The task is to bring the mean nearest-neighbour distance of CoAgO2 (P6_3/mmc) to 1.9859 Å, within 0.0007 Å, by changing the biaxial strain in the (0001) plane. Each run is a PBE+U calculation in VASP 6.6.1. The available settings are 0, +0.75, +1.5 and +2.25 %. Runs at any other setting are not possible.

We begin with 0 % and obtain 1.9765 Å.

The last run gives a value that is too low. The next setting follows from the fact that stretching a crystal usually moves its atoms apart. It is +0.75 %, and it gives 1.9811 Å.

A linear estimate puts the target at about +1.53 %. We choose the nearest setting, +1.5 %. The run gives 1.9858 Å.

It is within the tolerance. So three runs were enough to reach the target.